The question is which of 14 crystals of four elements has a minimum direct gap of 1.024 eV, within 0.080 eV. We calculate the minimum direct gap with r2SCAN in VASP, one candidate at a time. We did not relax the structures with the same method. They had been relaxed with rev-vdW-DF2 before these calculations. For each candidate we already know the mean atomic mass, as shown below.

| candidate | mean atomic mass (u) |
|---|---|
| GeBi2Te3Se (R3m) | 136.05 |
| GeBi2Sb2Te7 (P-3m1) | 135.61 |
| TaSn2BiO6 (Pmm2) | 72.33 |
| ZnCdSnO3 (P4mm) | 57.42 |
| PtSnP2Se6 (C2) | 84.96 |
| HgPbSeS (P6_3mc) | 129.71 |
| Mg2GeSnO4 (Cm) | 37.99 |
| ZrTi2Pb3O9 (P4mm) | 63.50 |
| SnPbAsP (R3m) | 107.95 |
| VInPb2O6 (Pmm2) | 67.62 |
| Pb3AsPO8 (R3m) | 65.81 |
| MgZnSnO3 (P4mm) | 42.73 |
| CdPbSeS (P6_3mc) | 107.66 |
| ZnPbSeS (P6_3mc) | 95.90 |

We let earlier results guide the search. For crystals of four elements, those with a higher mean atomic mass have mostly shown a smaller minimum direct gap.

The search begins with Pb3AsPO8, with a minimum direct gap of 3.654 eV. That is too high, so the next candidate should have a higher mean atomic mass. We chose GeBi2Te3Se, whose mean atomic mass is 136.05 u, and it gives 0.425 eV. A straight line through the last two results puts the target at a mean atomic mass of about 123.02 u. Of the remaining candidates, HgPbSeS (129.71 u) comes nearest, and it gives 1.073 eV. This is within the tolerance, so this crystal is the one sought.